Screening crystals of space group Amm2 for a target band gap

Calculations with r2SCAN+D4 in VASP were run on one candidate at a time to find which of 11 crystals of space group Amm2 had a band gap of 1.89 eV, within 0.07 eV. These calculations started from structures that had already been relaxed with r2SCAN. For each candidate, the mean atomic mass was known beforehand:

| candidate | mean atomic mass (u) |
|---|---|
| Ga4SbAsP2 | 67.2 |
| MgCdS2O8 | 27.4 |
| Cu6SbAsSe8 | 75.6 |
| MgZnCd2Te4 | 103.1 |
| AlGa3P4 | 45.0 |
| In2Cu3Bi | 104.9 |
| AlAgTe2 | 97.5 |
| AlAgSe2 | 73.2 |
| InAlSb2 | 96.3 |
| AlGa3Sb4 | 90.4 |
| AlAgS2 | 49.7 |

Earlier results for crystals of space group Amm2 showed that those with a higher mean atomic mass mostly had a smaller band gap. This guided the choice of candidates.

The first candidate was In2Cu3Bi, with a band gap of 0.00 eV. To bring the value up toward the target, AlAgSe2 was taken next for its lower mean atomic mass of 73.2 u. The result was 0.00 eV. The result was below the target, so the next candidate had a lower mean atomic mass. This was AlGa3P4 (45.0 u), which gave 1.87 eV. Its result lay close enough to the target of 1.89 eV, so this was the crystal that was looked for.